Among 11 crystals of three elements, a crystal is sought whose shear modulus equals 37.68 GPa, within 3.00 GPa. Each candidate is calculated in turn with PBE in SIESTA 5.4.2.

Earlier calculations give the volume per atom of each candidate, as listed below.

```
candidate  structure  volume per atom (Å³)
Sc3AlC         Pm-3m                  18.4
NaSbF6         Fm-3m                  19.2
Sc2Te2Se       P-6m2                  31.2
InAg2Sn         Cmmm                  21.8
Ba4Se3S        Pm-3m                  36.4
AlInP2           R3m                  23.9
LiWO3           R-3c                  10.8
Co3PtSi4          R3                  11.9
Y2InN3          Immm                  14.4
LaZn3Si2      P6/mmm                  18.4
Li6CS          P-6m2                  12.7
```

Earlier results for crystals of three elements show that those with a larger volume per atom mostly have a lower shear modulus, and this guides the choice. The search starts with Sc3AlC, whose shear modulus is found to be 84.34 GPa. Since the result exceeds the target, the next candidate is Sc2Te2Se, with a larger volume per atom of 31.2 Å³. Its result is 16.62 GPa. Because the last result is too low, AlInP2 is chosen next for its smaller volume per atom, 23.9 Å³. It yields 37.74 GPa. This crystal is therefore the one sought, and the search ends.